## Worked exercise: searching crystals of three elements for a given density of states near the Fermi level

Our target is a density of states near the Fermi level of 0.588 states/eV per atom, with a tolerance of 0.020 states/eV per atom. The candidates are 13 crystals of three elements. We compute their densities of states near the Fermi level one by one with BEEF-vdW in VASP. Before starting, we collect the mean nearest-neighbour distance of each candidate. These results come from earlier calculations and appear in the table below.

```
candidate  structure  mean nearest-neighbour distance (Å)
Hf3CdN4        Pm-3m                                 2.30
As2SeO2       I4/mmm                                 2.33
RuWO4           Cmmm                                 1.98
Ta3NbSi2        Fmm2                                 2.61
NiPdGe2       P2_1/m                                 2.44
Sr3InO         Pm-3m                                 2.85
Ti3CN2          Immm                                 2.13
V2CrFe       Heusler                                 2.50
CuPd2Ge      Heusler                                 2.67
Ga2Fe2S5       P-3m1                                 2.35
Ba2NbO4       I4/mmm                                 2.25
CoPtO2          R-3m                                 1.95
Hf4C3O          R-3m                                 2.27
```

Earlier results give us a guide for crystals of three elements. The mean nearest-neighbour distance and the density of states near the Fermi level mostly rise together in them. So a larger mean nearest-neighbour distance points to a higher density of states near the Fermi level.

1. We start with Hf4C3O. The calculation gives 0.287 states/eV per atom.
2. Too low. Next comes Ta3NbSi2, with a larger mean nearest-neighbour distance of 2.61 Å. It yields 0.599 states/eV per atom.

This is within the tolerance. So this crystal is the one we were looking for.